Selecting from crystals that contain niobium by shear modulus

There are 11 crystals that contain niobium to choose from. We want a shear modulus of 66.0 GPa, with a tolerance of 4.0 GPa. UPET computes one candidate at a time with PET-OMAD-S.

Each candidate's formation energy was calculated before. The values are listed here.

| candidate | structure | formation energy (eV/atom) |
|---|---|---|
| Sc2TaNbN4 | P-6m2 | −1.699 |
| NbV2B6 | R-3m | −0.758 |
| NbGaC2 | P-3m1 | 0.314 |
| NbW3 | Fm-3m | −0.041 |
| Ta4NbWC2N4 | Imm2 | −0.906 |
| Ta2NbCN2 | P-6m2 | −1.022 |
| Nb2SiC | P4/mmm | −0.076 |
| Nb2Mo | Fmmm | −0.041 |
| Ti3NbSi4 | Pm | −0.823 |
| Hf2NbC2N | I4mm | −1.234 |
| TaNb3Al8 | Cm | −0.319 |

Among crystals that contain niobium, a higher formation energy mostly goes with a lower shear modulus. Earlier results show this. We use it to pick the next candidate.

The search begins with Ti3NbSi4. It gives 100.2 GPa.

The value is too high. We choose TaNb3Al8, whose formation energy is higher, at −0.319 eV/atom. It returns 65.9 GPa.

This matches the target of 66.0 GPa. The crystal sought is found after two runs.